On the dependence of the volume per atom of Ta2O5 (Cmmm) on strain along [010] under uniaxial stress

For Ta2O5 (Cmmm), we seek the strain along [010] under uniaxial stress that brings the volume per atom to 13.728 Å³, allowing a deviation of 0.009 Å³. The values come from VASP 6.6.1 calculations with PBEsol. Calculations are available at -1.5, -0.75, 0, +0.75 and +1.5 % and at no other settings.

The search opens with a run at -0.75 %, which gives 13.776 Å³. The value so far is too high. Since stretching a crystal usually gives it more volume, the next setting is -1.5 %, which gives 13.730 Å³. The target of 13.728 Å³ is thereby met within the tolerance, after two runs in all.